We search 9 crystals that contain tungsten for a density of states near the Fermi level of 0.258 states/eV per atom, within 0.010 states/eV per atom, calculating one candidate after another with LAK as implemented in VASP. All calculations start from structures that had already been relaxed with PBE.

Each candidate's mean atomic mass is known in advance, as the following table shows.

<table>
<tr><th>candidate</th><th>structure</th><th>mean atomic mass (u)</th></tr>
<tr><td>Zr4WC5</td><td>R-3m</td><td>60.88</td></tr>
<tr><td>HfWSi2</td><td>Pmc2_1</td><td>104.62</td></tr>
<tr><td>Ta2W2Mo</td><td>I4mm</td><td>165.11</td></tr>
<tr><td>HfTi2WSi4</td><td>Pm</td><td>71.30</td></tr>
<tr><td>WP</td><td>I4_1md</td><td>107.41</td></tr>
<tr><td>TiW3CN3</td><td>P3m1</td><td>81.68</td></tr>
<tr><td>TaNb2WC4</td><td>R3m</td><td>74.83</td></tr>
<tr><td>Ta3WSi4</td><td>Pmm2</td><td>104.88</td></tr>
<tr><td>VWN2</td><td>P6_3/mmc</td><td>65.70</td></tr>
</table>

Among crystals that contain tungsten, earlier results indicate that the mean atomic mass and the density of states near the Fermi level tend to rise together. This is used to guide the choice.

Starting with WP, the calculation gives 0.500 states/eV per atom. Too high, so a lower mean atomic mass is called for. The next choice is Zr4WC5, at 60.88 u, and it yields 0.202 states/eV per atom. From a linear estimate based on the last two results, the target lies at a mean atomic mass of about 69.62 u. Among those left, HfTi2WSi4 is nearest (71.30 u) and gives 0.469 states/eV per atom. The last two results, joined by a straight line, suggest a mean atomic mass of about 63.07 u. The closest remaining match is VWN2, with 65.70 u, giving 0.251 states/eV per atom. It therefore matches the target of 0.258 states/eV per atom, and the search is complete.